### Finding the pressure that gives Li (bcc) a chosen volume per atom

The task: find the pressure at which Li (bcc) has a volume per atom of 19.3 Å³, within 0.2 Å³. We calculate with r2SCAN in GPAW. We treat the settings as a discrete list: 0, 1, 2 and 3 GPa. A run at any value outside this list is not possible.

Our first setting is 0 GPa. It gives 21.2 Å³.

So far the result is too high. We know that pressure lowers the volume per atom. This points us to 2 GPa, and the run there gives 18.7 Å³.

The runs at 0 GPa and 2 GPa lie on either side of the target. We therefore calculate at 1 GPa and find 19.8 Å³.

No available setting meets the tolerance. The target of 19.3 Å³ falls between 1 GPa and 2 GPa, of which 1 GPa comes closer with 19.8 Å³. Interpolating linearly between them, we expect the target at roughly 1.5 GPa.